In this exercise, the band gap of 12 crystals that contain cadmium is calculated one candidate at a time, using revPBE in ABINIT 10.8.3, until one comes within 0.1 eV of 1.2 eV. Structural relaxation was done beforehand, with PBEsol.

The mean atomic mass needs no calculation, as it is known for all candidates. It is shown in the table below.

| candidate | structure | mean atomic mass (u) |
|---|---|---|
| Zn4CdS5 | I-4m2 | 53.4 |
| Cd3HgTe3S | R3m | 119.1 |
| MgAl4CdS8 | F-43m | 35.8 |
| Cd3HgTeSe2S | Cm | 106.9 |
| Ga2CdO4 | spinel | 45.1 |
| Be4CdS5 | I-4m2 | 30.9 |
| V12CdHgGe2 | Fm-3 | 66.8 |
| Cd3HgTe2SeS | Cm | 113.0 |
| Cd3HgSe3S | R3m | 100.8 |
| Al2CdS4 | spinel | 42.1 |
| Mg3CdO4 | Pm-3m | 31.2 |
| Mg4CdS5 | I-4m2 | 37.0 |

Among crystals that contain cadmium, a higher mean atomic mass has mostly gone with a smaller band gap in earlier results. This helps us decide which candidate to try.

The search begins with Cd3HgTe3S, for which the result is 0.4 eV. This is too low, so the next candidate should have a lower mean atomic mass: Cd3HgSe3S, with 100.8 u. It gives 0.4 eV. The result is below the target, so we move to a crystal with a lower mean atomic mass. We choose V12CdHgGe2 (66.8 u), which gives 0.0 eV. The rule of thumb fails here: V12CdHgGe2 lies further from the target than before. The mean atomic mass is not all that counts, and the search continues. To bring the value up, we pick a crystal with a lower mean atomic mass: Mg3CdO4, at 31.2 u. This gives 1.2 eV. That is within the tolerance, so the search ends here after four runs.